# Selecting among crystals of space group P6/mmm that contain phosphorus by formation energy

Which of 8 crystals of space group P6/mmm that contain phosphorus reaches a formation energy of -0.4949 eV/atom, within 0.0500 eV/atom? Candidates are calculated one after another with PBEsol in VASP. Earlier calculations provide the following volumes per atom for the candidates.

```
candidate  volume per atom (Å³)
NbP2                      14.32
MoP2                      13.54
YP2                       18.06
HfP2                      15.60
ZrP2                      15.92
CrP2                      12.53
ScP2                      16.18
ErP2                      17.74
```

Earlier results for crystals of space group P6/mmm that contain phosphorus mostly pair a larger volume per atom with a lower formation energy. The next candidate is chosen on that basis.

Starting with ErP2, the calculated formation energy is -0.8216 eV/atom. To raise the value, ScP2 (volume per atom 16.18 Å³, so smaller) is tried: -0.5813 eV/atom. A straight line through the last two results puts the target at a volume per atom of about 15.62 Å³. Closest among those left is HfP2 (15.60 Å³), which gives -0.3063 eV/atom. The last two results, joined by a straight line, point to a volume per atom of about 16.00 Å³. Next is ZrP2 (15.92 Å³): -0.4672 eV/atom. The target is met within the tolerance, and this crystal ends the search.